Calculations with r2SCAN in VASP are used to locate the share of As replaced by P at which the band gap of AlGaIn2As4 (Cm) equals 1.74 eV to within 0.05 eV. Lattice parameters and atomic positions were fixed at the values from a PBEsol relaxation. Runs are available only at 0, 25, 75 and 100 %.

Run 1 at 75 %: 1.55 eV. Too low, but one run gives no direction. A second run at 0 % yields 0.73 eV. From the last two runs, a straight line places the target at roughly 92 %, so the nearest available setting, 100 %, is run next and gives 1.72 eV. This meets the target of 1.74 eV within the allowed deviation. No further runs are needed.